The aim is a crystal with a substitution energy of 0.222 eV, within 0.020 eV, chosen from 8 indium-doped crystals that contain arsenic. Candidates are calculated one by one with PBE in the unnamed code. Here is the change in volume per atom of each candidate, as found in earlier calculations.

```
candidate   crystal structure                      defect  change in volume (%)
Zn2SiGeAs4                I-4  In-doped, cell of 32 atoms                  1.98
Ga2SbAs                 P-4m2  In-doped, cell of 32 atoms                  1.34
AlGaBAs3                 P3m1  In-doped, cell of 54 atoms                  0.97
LiZnFe2As2               P4mm  In-doped, cell of 24 atoms                  2.70
Ga6Sb2AsP3                 C2  In-doped, cell of 36 atoms                  1.24
ZnSnAs2                 P-4m2  In-doped, cell of 32 atoms                  2.40
Sn4As3                   R-3m  In-doped, cell of 28 atoms                 -0.51
NaLiSn4As4               P2/m  In-doped, cell of 30 atoms                  0.66
```

I rely on a pattern seen earlier for indium-doped crystals that contain arsenic: those with a larger change in volume per atom mostly show a higher substitution energy. I start with In-doped Sn4As3, whose substitution energy comes out at 0.042 eV. The value falls short, so I look for a larger change in volume per atom and pick In-doped NaLiSn4As4, at 0.66 %. Its result is 0.211 eV. This is near enough to 0.222 eV, and I take this crystal as the one sought.